So for MgZn4O5 (R3m), we're looking for the biaxial strain in the (10-10) plane where the in-plane stress comes out at -1.741 GPa, within 0.400 GPa. The runs are PBEsol, done in VASP 6.6.1. Runs are possible at -2, -1, +1 and +2 %. That's the full list.

Let's begin at +1 %. We get 1.864 GPa. Right now we are too high. Here is the physics: more stretching needs more tensile stress. That points to -2 %. The result is -3.692 GPa. Draw a straight line through the last two runs. It hits the target at about -0.9 %. The nearest setting we can use is -1 %. There we get -1.852 GPa. Close enough to -1.741 GPa. We can stop.

Here is the full list of runs, in the order they were done.

\begin{tabular}{lr}
\hline
strain (\%) & in-plane stress (GPa) \\
\hline
1 & 1.864 \\
-2 & -3.692 \\
-1 & -1.852 \\
\hline
\end{tabular}